Finding a crystal with a given longitudinal speed of sound among crystals that contain carbon

Target: a longitudinal speed of sound of 6.4 km/s, within 0.1 km/s, from a pool of 11 crystals that contain carbon. Each run covers one candidate, using PET-OMAD-S in UPET. Each candidate's mean atomic mass is known beforehand and given below.

```
candidate,structure,mean atomic mass (u)
W2SiC,P-6m2,102
Ti2NbCN2,Amm2,38
HfVWC3,P3m1,75
GeC7,P-43m,20
Nb4AlRuC2,P-3m1,65
TaNb2MoC2,P3m1,81
Nb3CN,R3m,61
In2TeC,R-3m,92
Zr2VC3,P-3m1,45
Ta2V2CN3,P-6m2,65
LuZnAlC2,P-4m2,58
```

For crystals that contain carbon, earlier results mostly pair a higher mean atomic mass with a lower longitudinal speed of sound. Candidates are picked with this in mind. For Zr2VC3, the first candidate, the result is 8.4 km/s. Too high. Moving to a higher mean atomic mass, we try Nb4AlRuC2 (65 u) and get 6.4 km/s. The search is therefore over: this crystal meets 6.4 km/s.